## The bulk modulus of crystals of space group I4/mmm: finding a match to a target

One at a time, 11 crystals of space group I4/mmm are calculated with PBE in GPAW until one has a bulk modulus of 43 GPa, within 9 GPa.

The table lists the formation energy of each candidate from earlier calculations.

| candidate | formation energy (eV/atom) |
|---|---|
| NaYBi | -0.589 |
| CsK3I2Br2 | -1.702 |
| CsRb3I2Br2 | -1.730 |
| K5Ca2P3 | -0.534 |
| NbRe2 | -0.024 |
| Sr4As2O | -1.599 |
| Zr3TiH8 | -0.546 |
| Al2Co | -0.412 |
| LuPd2 | -0.780 |
| TaMo2 | -0.166 |
| Al2Pt | -0.701 |

Earlier results for crystals of space group I4/mmm show that those with a higher formation energy mostly have a higher bulk modulus. This guides the choice. The search starts with CsRb3I2Br2: 10 GPa. Too low. Moving to a higher formation energy, the next candidate is Sr4As2O (-1.599 eV/atom), which yields 47 GPa. That meets the target of 43 GPa, and the search stops after two runs.